For AlBSbN (P3m1), the pressure is sought that gives a lattice parameter c of 19.383 Å to within 0.030 Å. Each setting is evaluated with rev-vdW-DF2 in VASP 6.6.1. Calculations are available only at 0, 2, 4 and 6 GPa, so the question can be answered only for these settings.

For the first run, at 0 GPa, the value obtained is 19.725 Å. Given that pressure usually shortens the lattice parameters, and that the present value is too high, the setting 2 GPa follows. Its result is 19.537 Å.

According to a linear estimate from the last two runs, the target lies at about 3.6 GPa. A run at the nearest available setting, 4 GPa, gives 19.378 Å. The result is close enough to the target value of 19.383 Å, so the search ends after three runs.